Which crystal should we pick? The candidates are 12 crystals that contain mercury. The goal is a Young's modulus of 37 GPa, within 1 GPa. We compute the Young's modulus of each candidate separately, with SevenNet-l3i5 in SevenNet 0.13.0.

Each candidate's formation energy is known from earlier calculations. The table lists them.

| candidate | formation energy (eV/atom) |
|---|---|
| Mg2Hg3S5 (Imm2) | −0.63 |
| Hg4Te2SeS (P4/mmm) | 0.01 |
| Zn2Hg2SeS3 (P3m1) | −0.42 |
| ZnCdHg4Te3Se3 (Cm) | −0.29 |
| Cd2Hg2SeS3 (P3m1) | −0.38 |
| MgZnHg3Te5 (Cm) | −0.37 |
| MgZn2Cd2HgO6 (Cm) | −1.25 |
| Hg4TeSeS2 (Cm) | −0.14 |
| Cu2HgSnTe4 (Ama2) | −0.16 |
| ZnHg5Te3Se3 (Cm) | −0.23 |
| HfCu2HgS4 (I-42m) | −0.61 |
| ZnHgSeS (R3m) | −0.44 |

Among crystals that contain mercury, a higher formation energy mostly goes with a lower Young's modulus. This guides our choice.

We begin with Zn2Hg2SeS3. Its calculated Young's modulus is 45 GPa. Above the target, so the next candidate should have a higher formation energy. Cu2HgSnTe4, at −0.16 eV/atom, gives 37 GPa. We have found the crystal we were looking for. The search is over.